Matching a set electron affinity among films that contain mercury

Target: an electron affinity of 4.35 eV, within 0.05 eV, among 8 films that contain mercury. Calculations run one candidate at a time, with r2SCAN in the unnamed code. The candidates, with mean nearest-neighbour distance as known from earlier calculations:

```
candidate,crystal structure,film,mean nearest-neighbour distance (Å)
AlAgHg2S4(100),I-42m,8.6 Å,2.3182
MgZn2Hg2Te5(100),I-4m2,4.5 Å,2.6525
MgZnHgTe3(11-20),P3m1,6.7 Å,2.6855
Zn3Hg2Se5(100),Imm2,8.2 Å,2.4479
Ga10Hg5Te4Se6(010),–,"9 Å, Te at the surface",2.6112
Zn2CdHg3Se3S3(10-10),P31m,18.5 Å,2.4313
HgTe(110),zinc blende,4.6 Å,2.7615
CdHgS2(100),Pna2_1,14.3 Å,2.4988
```

For films that contain mercury, earlier calculations found a smaller electron affinity mostly where the mean nearest-neighbour distance is larger. The next candidate is picked on that basis.

1. The first candidate is MgZnHgTe3(11-20). Its electron affinity comes out as 3.60 eV.
2. To raise the result, the next crystal has a smaller mean nearest-neighbour distance: CdHgS2(100), at 2.4988 Å. Its calculation gives 4.80 eV.
3. A straight line through the last two results puts the target at a mean nearest-neighbour distance of about 2.5688 Å. Of those left, Ga10Hg5Te4Se6(010) comes nearest (2.6112 Å) and gives 4.12 eV.

Search closed without a match. The results so far and the search rule put the wanted mean nearest-neighbour distance between 2.4988 Å and 2.6112 Å, but no untried candidate falls in that range. Closest: Ga10Hg5Te4Se6(010), at 4.12 eV.